## Volume per atom of YB2 (P6/mmm) as a function of pressure

For YB2 (P6/mmm), which pressure gives a volume per atom of 11.411 Å³? Within 0.070 Å³ is close enough. Calculations with MACE-MPA-0 in MACE will tell. Bear in mind that the runs are limited to 0, 3, 6 and 12 GPa.

Run one, at 12 GPa, returns 11.183 Å³.

The result so far is too low. Physics gives a guide here: pressure lowers the volume per atom. Following it, we choose 3 GPa and obtain 11.739 Å³.

A straight line through the last two runs reaches the target at about 8.3 GPa. The nearest setting available is 6 GPa. It gives 11.542 Å³.

The search ends without a match. Results for the neighbouring settings 6 GPa and 12 GPa bracket 11.411 Å³, but neither is close enough. We keep 6 GPa, which gives 11.542 Å³. A straight line between them meets the target near 8.2 GPa.